Finding the biaxial strain in the (0001) plane that gives FePd (R-3m) a target density of states near the Fermi level

This search looks for the biaxial strain in the (0001) plane at which FePd (R-3m) reaches a density of states near the Fermi level of 0.75 states/eV per atom, within 0.01 states/eV per atom. I ran the calculations with PBE in FLEUR. The geometries come from a prior relaxation with PBEsol. I can only run calculations at the following settings: -3, -2, -1 and 0 %.

Starting point: 0 %, result 0.84 states/eV per atom. Because the first result was too high at the extreme setting, only one side of the range is left to search. I took -1 % next and obtained 0.80 states/eV per atom. The linear estimate from the two latest runs is -2.3 %. Taking the nearest setting, -2 %, I obtained 0.75 states/eV per atom. The result lies within the tolerance of the target, so no further runs are needed.